Exercise: adjusting the biaxial strain in the (0001) plane to set the strain normal to the plane of InSbSe3 (R3m)

Using the unnamed code with r2SCAN+D3(BJ), we search for the biaxial strain in the (0001) plane at which the strain normal to the plane of InSbSe3 (R3m) equals -0.7 % within 0.2 %. The set of available settings is limited to -1.5, -0.75, +0.75 and +1.5 %.

At -1.5 %, the first calculation gives 1.5 %. At this stage the value is too high. We know that a crystal that is stretched in a plane usually gets thinner across it, so we move to +0.75 % and obtain -0.8 %. That is within the tolerance, so the search finishes after two runs. For exactly -0.7 %, interpolation between the runs gives about +0.652 %.